The ionisation energy of CdBr2 (single layer) should come to 7.587 eV, within 0.006 eV. Calculations in the unnamed plane-wave code with r2SCAN show at which biaxial strain in its plane this happens. Runs are possible only at -0.75, 0, +0.75 and +1.5 %.

The first run, at 0 %, gives 7.633 eV. The value is too high. To learn which way it moves, we run at +0.75 % as well and obtain 7.677 eV. The last two runs, joined by a straight line, point to about −0.78 %. The next run, at −0.75 %, the nearest available setting, gives 7.587 eV. This lies within the tolerance, so the search ends after three runs.